The question is at which share of V replaced by Cr the net spin moment per atom of CsVF4 (P-62m) comes to 0.44 μB, within 0.01 μB. The runs use PBE in SIESTA. The crystal structures were relaxed beforehand with PBEsol, a different method. Only the settings 0, 33.3, 66.7 and 100 % can be computed.

The first run, at 0 %, gives 0.33 μB. The value from the first run is too low. That run used an extreme setting, so only one direction is left. We take 66.7 % next. The result is 0.44 μB. The target 0.44 μB is met within the tolerance. The search ends here.